Which of 13 films with (10-11) faces has a surface energy of 1.095 J/m², within 0.060 J/m²? Calculations with EAM in LAMMPS 22 Jul 2025, one candidate at a time, can find out. The table below lists the mean nearest-neighbour distance of each candidate, taken from earlier calculations.

```
candidate        crystal structure    film  mean nearest-neighbour distance (Å)
AgAu4(10-11)                  R-3m   9.9 Å                               2.7673
FeNi(10-11)                   R-3m   6.4 Å                               2.4745
FeNi2Pt2(10-11)               R-3m   4.6 Å                               2.4555
Ru(10-11)                      hcp   4.1 Å                               2.6305
AlAg4(10-11)                  R-3m   7.5 Å                               2.7862
Al(10-11)                 P6_3/mmc   7.8 Å                               2.7943
Ag2Au(10-11)             CdI2 type   4.8 Å                               2.7780
Mg(10-11)                     R-3m  11.0 Å                               3.1382
AgAu(10-11)                   R-3m   5.0 Å                               2.7309
NiCu4(10-11)                  R-3m   6.5 Å                               2.4657
Ni3Au2(10-11)                 R-3m   7.0 Å                               2.5074
Ni(10-11)                      hcp   3.7 Å                               2.4442
Cu3Pd2(10-11)                 R-3m   4.7 Å                               2.4729
```

For films with (10-11) faces, earlier calculations suggest that the surface energy is mostly lower when the mean nearest-neighbour distance is larger. The choice of candidates follows that trend. A calculation for NiCu4(10-11) opens the search and yields 2.350 J/m². Above the target, then. Next in line is Al(10-11), chosen for its larger mean nearest-neighbour distance of 2.7943 Å, and it gives 0.987 J/m². Joining the last two results with a straight line points to a mean nearest-neighbour distance of roughly 2.7683 Å. That makes AgAu4(10-11), with 2.7673 Å, the next choice. It returns 1.094 J/m². This crystal fits, and the search ends here.